The task is to find which of 11 crystals of space group Cmcm has a formation energy of -2.788 eV/atom, within 0.070 eV/atom. The formation energy is calculated for one candidate at a time, with HSE06 in VASP. The following table gives the mean atomic mass of each candidate, known beforehand.

```
candidate,mean atomic mass (u)
NaBF4,18.3
CsSnI3,126.5
MgVO3,24.6
MgGeO3,29.0
SrNiO2,44.6
NiPbO2,74.5
BaNiO2,57.0
CaNiO2,32.7
SrO2,39.9
CsPbI3,144.2
BaZnO2,58.7
```

Among crystals of space group Cmcm, a higher mean atomic mass mostly goes with a higher formation energy. The search uses this to pick candidates. The first candidate is SrO2. Its formation energy comes out as -1.938 eV/atom. The target is lower than this. A lower mean atomic mass is needed. NaBF4, with 18.3 u, yields -3.090 eV/atom. The last two results define a straight line. It reaches the target at a mean atomic mass of about 24.0 u. MgVO3 is nearest among those left, at 24.6 u, and it gives -2.826 eV/atom. The result matches the target of -2.788 eV/atom within the tolerance. The search ends with this crystal.